At which uniaxial strain along x does the shortest interatomic distance of SnO (P4/nmm) reach 2.201 Å, within 0.001 Å? Calculations with PBEsol in the unnamed plane-wave code answer this. Runs can only be done at -3, -1.8, -1.2, -0.6 and 0 %. Nothing in between is available.

The first run, at 0 %, gives 2.211 Å. We know that stretching a crystal usually moves its atoms apart. With the value so far too high, the next setting to try is -1.2 %. It gives 2.201 Å. This meets the tolerance, which ends the search after two runs.